This search covers 14 crystals of space group Imm2. The goal is an effective electron mass of 0.698 mₑ within 0.050 mₑ, and we calculate candidates one at a time using r2SCAN in VASP 6.6.1. We took structures that had already been relaxed with PBE. The table below lists the band gap for each candidate, taken from earlier calculations.

```
candidate    band gap (eV)
BaSrZr2O6             3.97
Al3SbAs2              1.41
Al2In3Sb3P2           0.47
Si4GeSn               0.51
Zn4HgTeSe4            0.80
Al6InAs6P             1.62
BaHfAl2O6             4.39
AlInCu2O4             1.18
Ga3In2AsP4            1.09
SrHfAl2O6             4.52
Al6BAs6P              1.22
B3PN2                 0.97
Ga2B3PN4              1.25
ScAlInN3              2.33
```

Earlier results for crystals of space group Imm2 show that those with a larger band gap mostly have a larger effective electron mass, which helps choose where to look next. First up is SrHfAl2O6, with an effective electron mass of 1.211 mₑ. The value lies above the target, and ScAlInN3, whose band gap of 2.33 eV is smaller, is tried next. The result is 0.560 mₑ. Below the target. BaSrZr2O6 has a larger band gap, 3.97 eV, and gives 0.673 mₑ. That meets the target: BaSrZr2O6 gives 0.673 mₑ, close enough to 0.698 mₑ. This took three runs.